The question is which biaxial strain in the (11-20) plane brings the strain normal to the plane of GaInN2 (P3m1) to 2.0 %, within 0.3 %. Calculations with PBE in VASP answer it. Runs are possible only at -3, -1.5, +1.5 and +3 %.

First setting: −1.5 %. Result: 1.2 %. The value so far is too low. It is known that a crystal that is stretched in a plane usually gets thinner across it. This points to −3 %. The run there gave 2.6 %. No setting meets the target. The neighbouring settings −3 % and −1.5 % bracket 2.0 %. Neither result is within the tolerance. The closer one is −3 %, at 2.6 %. A straight line between the two reaches 2.0 % at about −2.4 %.